The aim is to find which of 10 crystals that contain platinum has a basal-plane thermal expansion coefficient at 300 K of 7.9 ×10⁻⁶/K, within 0.8 ×10⁻⁶/K. The basal-plane thermal expansion coefficient at 300 K is calculated for one candidate at a time with PET-OMAD-S in UPET. The Debye temperature of each candidate is known from earlier calculations and is listed in the table below.

```
candidate  structure  elastic Debye temperature (K)
CdPt         WC type                          230.4
K2PtCl4       P4/mmm                          171.4
LiPt         WC type                          315.7
CoPtO2          R-3m                          458.1
PtPb       NiAs type                          144.4
PtSn       NiAs type                          232.3
Al2CuPt        P-6m2                          313.8
PtS         P4_2/mmc                          215.4
K2PtBr4       P4/mmm                          130.2
Al3Pt          P-6m2                          253.8
```

Earlier results for crystals that contain platinum show that those with a higher Debye temperature mostly have a smaller basal-plane thermal expansion coefficient at 300 K. This was used to guide the choice of the next candidate. The first candidate is K2PtCl4, and its basal-plane thermal expansion coefficient at 300 K comes out as 26.8 ×10⁻⁶/K. Because this is too high, we move to a higher Debye temperature and calculate CoPtO2, whose Debye temperature is 458.1 K. This gives 5.4 ×10⁻⁶/K. The result is below the target, so we choose a crystal with a lower Debye temperature, namely LiPt (315.7 K). It gives 7.7 ×10⁻⁶/K. This crystal is therefore the one the search was looking for.